This section determines the biaxial strain in its plane for which the film height of Sb2Te2Se (single layer) is 6.372 Å within 0.020 Å. All runs use PET-OMAD-S in UPET. Runs are available at 0, +1, +2 and +4 % and at no intermediate or further settings.

The run at 0 % is the first and gives 6.539 Å. The first run used a setting at one end of the available range, and the result was too high. Only settings on one side are therefore left, and +1 % was run next. It gave 6.460 Å. The straight line through the two most recent results crosses the target at about +2.1 %. At +2 %, the nearest setting available, the result is 6.380 Å. The result is within the tolerance, which ends the search. In total, three runs were needed.

For reference, the runs described above are collected in the table below in the order in which they were made.

| strain (%) | height (Å) |
|---|---|
| 0 | 6.539 |
| 1 | 6.460 |
| 2 | 6.380 |